## Control of the minimum direct gap of Cu2SiS3 (Cmc2_1) through the biaxial strain in the (010) plane

At which biaxial strain in the (010) plane does the minimum direct gap of Cu2SiS3 (Cmc2_1) come to 2.57 eV, within 0.01 eV? We answered this with HSE06 calculations in VASP. Structural relaxation had been done with r2SCAN before these calculations. Only 0, +0.75, +1.5 and +2.25 % are available as settings for the runs.

At 0 %, the result is 2.67 eV. The first run, at one end of the range of settings, gave a value above the target. All remaining settings lay on one side of it. We therefore ran +1.5 % next, which gave 2.57 eV. This meets the target within the tolerance. The search required two runs.